# Which of the crystals of space group P2_1 has the wanted density of states near the Fermi level

The question is which of 11 crystals of space group P2_1 reaches a density of states near the Fermi level of 0.41 states/eV per atom within 0.02 states/eV per atom. Each candidate gets its own PBE calculation in GPAW. The crystal structures were relaxed beforehand with PBEsol, not with the method used here.

Below are the candidates with their known mean atomic mass.

| candidate | mean atomic mass (u) |
|---|---|
| CoPdSi2 | 55.38 |
| VFeSi2 | 40.74 |
| Al2CoNi | 42.90 |
| Pt2SiGe | 122.72 |
| CoNiSi2 | 43.45 |
| CoRuSi2 | 54.04 |
| Al2CuPt | 78.15 |
| CoNiSiGe | 54.59 |
| Pd2SiGe | 78.39 |
| CoPdGe2 | 77.65 |
| Ni2SiGe | 54.53 |

For crystals of space group P2_1, earlier results suggest that the density of states near the Fermi level is mostly lower when the mean atomic mass is higher. I pick the next candidate with this in mind.

Starting with CoNiSiGe, I obtain a density of states near the Fermi level of 0.44 states/eV per atom.

Too high, so I move to a higher mean atomic mass and pick CoPdSi2 (55.38 u). The result is 0.42 states/eV per atom.

So this is the one, found after two runs.